Target: a minimum direct gap of 1.930 eV, within 0.050 eV. Candidates: 10 films with (100) faces that contain sulfur. Each is calculated with PBE in VASP, one at a time.

The table below lists the mean nearest-neighbour distance of each candidate from earlier calculations.

```
candidate       crystal structure                   film  mean nearest-neighbour distance (Å)
CsCSN(100)                      –  8 Å, S at the surface                               1.8057
Cd3Se2S(100)                 Imm2                  4.3 Å                               2.5317
NaBiS2(100)                  Fdd2                 10.2 Å                               2.6862
Zn2CdS3(100)               Cmc2_1                 11.9 Å                               2.3486
Pb5SeS4(100)                 C2/m                 12.3 Å                               2.7985
La2SnS5(100)                 Pbam                  4.0 Å                               2.7283
Zn4CdTe4S(100)               Imm2                  4.3 Å                               2.4987
Cd3TeSeS(100)                Imm2                  6.6 Å                               2.6229
Zn4CdSe4S(100)               Imm2                  4.1 Å                               2.3784
LaLuS3(100)                P2_1/m                 13.7 Å                               2.6937
```

Among films with (100) faces that contain sulfur, earlier results link a larger mean nearest-neighbour distance to a smaller minimum direct gap in most cases. We use this to choose.

The first candidate is La2SnS5(100). Its minimum direct gap comes out at 1.307 eV. To bring the value up, a crystal with a smaller mean nearest-neighbour distance is chosen. This is Cd3Se2S(100) (2.5317 Å), which gives 1.958 eV. This is the crystal sought. The search ends after two runs.